In this exercise, the pressure is varied until the mean nearest-neighbour distance of ZnCdSe2 (P-4m2) lies within 0.01 Å of 2.43 Å. The mean nearest-neighbour distance is calculated with PBEsol+D3 in GPAW. Keep in mind that calculations are possible at 0, 2, 4 and 6 GPa only.

The search begins at 0 GPa, which gives 2.47 Å. So far the result is too high, and it is known that pressure usually brings the atoms closer together. The search therefore continues with 4 GPa and obtains 2.43 Å. That is close enough to 2.43 Å to lie within the tolerance, so the search stops after two runs.